Search over pressure for a target Fermi velocity in AgW (CsCl type)

The question was at which pressure the Fermi velocity of AgW (CsCl type) reaches 3.771 ×10⁵ m/s, within 0.010 ×10⁵ m/s. We answered it with r2SCAN+SOC calculations in VASP 6.6.1. Before these calculations, all structures had already been relaxed with r2SCAN. Runs were only possible at 0, 3, 6, 9 and 12 GPa.

At 0 GPa, the first calculation gave 3.590 ×10⁵ m/s. After the first run at the end of the range gave too low a value, the only settings left were on one side of it. We ran 3 GPa next. The result was 3.651 ×10⁵ m/s. From a linear estimate through the last two runs, the target lay at about 8.9 GPa. We ran the nearest available setting, 9 GPa, and got 3.766 ×10⁵ m/s. With that, the target was met and the search was closed.